Searching crystals with the antifluorite structure for a wanted Drude plasma energy

The question is which of 12 crystals with the antifluorite structure has a Drude plasma energy of 7.913 eV, to within 0.050 eV. To answer it, we calculate the Drude plasma energy candidate by candidate, using r2SCAN in the unnamed plane-wave code.

Each candidate's Fermi velocity is known from earlier calculations, as shown in this table:

| candidate | mean Fermi velocity (×10⁵ m/s) |
|---|---|
| Rh2P | 9.12 |
| Ga2Pt | 11.34 |
| Mg2Zn | 9.58 |
| In2Pt | 11.90 |
| In2Au | 11.98 |
| In2Ag | 13.04 |
| In2Rh | 8.93 |
| Ga2Au | 11.58 |
| Ir2P | 11.20 |
| Ir2Sb | 10.40 |
| In2Pd | 12.27 |
| Mg2Cd | 9.81 |

Here is a helpful pattern from earlier results: among crystals with the antifluorite structure, the Fermi velocity and the Drude plasma energy mostly rise together. So we let the Fermi velocity guide our choice. First we calculate In2Pd and get a Drude plasma energy of 8.190 eV. The value is above the target. We move to a lower Fermi velocity and pick Ga2Au, with 11.58 ×10⁵ m/s, which gives 7.725 eV. If we draw a straight line through the last two results, the target falls at a Fermi velocity of about 11.86 ×10⁵ m/s. The closest remaining candidate is In2Pt (11.90 ×10⁵ m/s), which gives 7.941 eV. This is the one we were after, with the target of 7.913 eV met, and the search ends after three runs.